The target is a density of 6.616 g/cm³, within 0.400 g/cm³. The candidates are 16 crystals that contain platinum. One candidate at a time is calculated with PBEsol in CP2K.

For each candidate, the mean atomic mass is known in advance:

```
candidate	mean atomic mass (u)
Ni2Pd2PtSi3 (Pm)	76
Al3Pt (Cu3Au type)	69
Co2PtSi6 (P-3m1)	53
NiCu3Pt2 (Cm)	107
Rb2PtCl4 (P4/mmm)	73
Ti3PtSi4 (Pm)	56
NbAl2Pt (I-4m2)	85
Ni2PtRuSi4 (Pm)	66
Pt4SiGe3 (Pm)	128
Cu3Pt2 (P-3m1)	116
HfPt (CsCl type)	187
Hf4ZnPt (C2/m)	162
NiPt (CsCl type)	127
Sc4ZnPt (C2/m)	73
TiPtSi (half-Heusler)	90
PdPtS2 (I4_122)	91
```

This search draws on earlier results for crystals that contain platinum. In those, the density was mostly higher when the mean atomic mass was higher. The next candidate is chosen accordingly. Candidate one is Pt4SiGe3. The calculated value is 13.191 g/cm³. The target is lower. Hence Ni2PtRuSi4 is tried, whose mean atomic mass is lower at 66 u. Its value is 8.302 g/cm³. The value is too high. The search moves to a lower mean atomic mass. For Co2PtSi6, with 53 u, the result is 6.501 g/cm³. The crystal matches the target within the tolerance. No further candidates are needed.